The task is to find the biaxial strain in the (001) plane at which the density of Ta2OsMo (Heusler) reaches 16.49 g/cm³, within 0.05 g/cm³, using PBEsol calculations in GPAW 26.7.0. Runs are possible at -1.5, 0, +1.5 and +3 % only, so the answer has to be one of these settings.

A first run is made at 0 % and gives 16.86 g/cm³. It is known that stretching a crystal usually lowers its density. With the current value too high, this points to +3 %, and the result there is 16.17 g/cm³. A straight line through the last two runs reaches the target at about +1.6 %. The nearest available setting is +1.5 %, which gives 16.51 g/cm³. With this value inside the tolerance, the search stops after three runs.